At which share of Te replaced by S does the mean nearest-neighbour distance of Bi2Te2Se (single layer) reach 2.8878 Å, within 0.0090 Å? This is answered here by calculations with PBEsol+D3(BJ) in SIESTA. For reference, the available settings are 0, 16.7, 50, 83.3 and 100 %, and no others.

Starting at 16.7 %, the calculation gives 2.9830 Å. This is too high. One run does not show which way to go, so a second run is made at 50 %. It gives 2.8832 Å. With this, the target of 2.8878 Å is reached within the tolerance, and no further runs are needed. An interpolation between the runs places an exact value of 2.8878 Å at roughly 48.5 %.